**Which pressure brings the linear thermal expansion coefficient at 300 K of NaBr (rock salt) to a set value?**

You vary the pressure for NaBr (rock salt) until its linear thermal expansion coefficient at 300 K comes to 18 ×10⁻⁶/K within 1 ×10⁻⁶/K. The calculations run in Quantum ESPRESSO 7.5 with PBEsol. Only the settings 0, 2, 4 and 6 GPa are available for runs.

Run one uses 0 GPa and returns 40 ×10⁻⁶/K. The first value is too high, and the setting behind it already lies at the edge of the range. The remaining candidates all lie on one side, and 4 GPa comes next. It yields 22 ×10⁻⁶/K.

The last step went the right way but not far enough, so the next run goes further, to 6 GPa. It gives 18 ×10⁻⁶/K. The value is within the tolerance, and the search ends after three runs.